To find the share of Ag replaced by Na at which AlAg2BS4 (I-4) has a lattice parameter a of 7.8822 Å (within 0.0400 Å), I did a series of r2SCAN runs with VASP 6.6.1. The calculations can only be run at 0, 25, 50, 75 and 100 %.

Starting at 100 %, I obtained 8.7003 Å. The first run used a setting at one end of the range, and its result was too high. That leaves only the settings on one side, so I tried 50 % next, which gave 8.1512 Å. A linear estimate from the last two points puts the target at roughly 26 %, so the next run was at 25 %, the closest available setting, giving 8.0094 Å. Going by a straight line through the two most recent runs, the target should lie near 3 %. I used the nearest available setting, 0 %, which gave 7.8940 Å. That falls within the tolerance, so no further runs were needed.